Which biaxial strain in the (100) plane gives the wanted minimum direct gap for B3PN2 (Imm2)

Target: a minimum direct gap of 3.689 eV for B3PN2 (Imm2), within 0.040 eV. I vary the biaxial strain in the (100) plane and calculate with GFN1-xTB, using tblite. Runs are possible at 0, +1.2, +2.4 and +3.6 % only.

The first run, at 0 %, gives 3.877 eV.

Since the first run sat at an extreme setting and gave too high a value, only one direction is left to search. The next run used +1.2 %. It gave 3.675 eV.

This is close enough to 3.689 eV. The search ends after two runs.